# Search for a given band gap in crystals of space group Cm

One candidate at a time, TPSS runs in VASP look for a crystal among 12 crystals of space group Cm with a band gap of 0.79 eV, within 0.10 eV. All crystal structures had been relaxed with another method, PBE, before these runs. Already known for all candidates is the mean atomic mass:

| candidate | mean atomic mass (u) |
|---|---|
| Zn2Cd3TeSe4 | 91.15 |
| NaZrTiBiO6 | 46.71 |
| InTlBi2F8 | 74.10 |
| ZrTa2CdO8 | 57.79 |
| Ge2Sn2Te3Se | 105.56 |
| GeSnTeSe | 99.48 |
| GaIn2BiSb2 | 125.31 |
| Zr4HfTaNbN7 | 65.38 |
| TiSiC2 | 24.99 |
| Co2RhRu | 80.46 |
| CoPd2Pt | 116.71 |
| AlGa2In2Sb5 | 100.49 |

Since a higher mean atomic mass has mostly meant a smaller band gap for crystals of space group Cm in earlier results, the next candidate is picked by its mean atomic mass.

First candidate: TiSiC2, with a band gap of 0.96 eV. To come down, the next choice is NaZrTiBiO6, whose mean atomic mass of 46.71 u is higher. It gives 3.20 eV. NaZrTiBiO6 breaks the rule of thumb and moves away from the target. Since mean atomic mass is not all that counts, the search goes on. To come down, the next choice is GeSnTeSe, whose mean atomic mass of 99.48 u is higher. It gives 0.20 eV. The linear estimate from the last two results is a mean atomic mass of about 89.10 u. The closest remaining candidate is Zn2Cd3TeSe4, at 91.15 u: 0.78 eV. This crystal is the one the search was looking for.